I looked for the strain along [100] under uniaxial stress that brings the band gap of BaSrTi2O6 (Imm2) to 2.132 eV, within 0.009 eV, using PBEsol in Quantum ESPRESSO 7.5. Runs are limited to -1.2, 0, +1.2 and +2.4 %, and no other settings are available.

Starting at 0 %, the result is 2.017 eV.

The value is below the target, but a single run doesn't show the direction. A second run at -1.2 % gives 1.955 eV.

Going by a straight line through the previous two points, the target should be near +2.2 %. At +2.4 %, the nearest setting on offer, the result is 2.135 eV.

This one is inside the tolerance, which ends the search.